We search 11 crystals of space group P-3m1 for one with a maximum zone-centre phonon frequency without LO shift of 235 cm⁻¹, within 20 cm⁻¹. One candidate at a time is calculated with LDA in CP2K 2026.2.

The following table gives the volume per atom of the candidates, taken from earlier calculations.

| candidate | volume per atom (Å³) |
|---|---|
| Si5Sn | 21.51 |
| Ga2Ge2Te5 | 25.83 |
| Ge3Sn | 24.51 |
| BSbN2 | 13.72 |
| ZrTiS4 | 19.09 |
| ZnNiSn2 | 18.10 |
| Pb6SeS5 | 24.89 |
| TiS2 | 17.26 |
| ScGa2InO6 | 11.06 |
| Bi2SbTe2S | 28.52 |
| Sc2Ge2Se5 | 22.17 |

Among crystals of space group P-3m1, a larger volume per atom mostly goes with a lower maximum zone-centre phonon frequency without LO shift, as earlier results show. We use this to choose among the candidates. Starting with Si5Sn, we obtain 493 cm⁻¹. Too high. Following the rule of thumb, we pick Bi2SbTe2S, with a larger volume per atom of 28.52 Å³. The result is 177 cm⁻¹. Linear estimate: a volume per atom of about 27.23 Å³. Nearest candidate left: Ga2Ge2Te5, with 25.83 Å³. Result: 185 cm⁻¹. This is too low, so the next candidate should have a smaller volume per atom. We take Ge3Sn, whose volume per atom is 24.51 Å³. It gives 279 cm⁻¹. From the last two results, a straight line points to a volume per atom near 25.13 Å³. Pb6SeS5 is nearest among those left, with 24.89 Å³, and gives 235 cm⁻¹. The result lies within the tolerance around the target, which makes this crystal the answer to the search.